This search looks for the biaxial strain in the (10-10) plane at which the strain normal to the plane of ScFeGe (P-62m) equals 0.439 %, to within 0.080 %. All runs are done with PET-OMat-S in UPET 0.3.1. Runs can only be done at -1, -0.5, +0.5 and +1 %.

Starting at +0.5 %, the calculation gives -0.359 %. So far the result is too low. It is known that a crystal that is stretched in a plane usually gets thinner across it. This points to -1 % as the next setting, which gives 0.770 %. A linear estimate from the last two runs points to about -0.56 %. The closest setting on offer is -0.5 %. It gives 0.393 %. This is within the tolerance. The search is complete.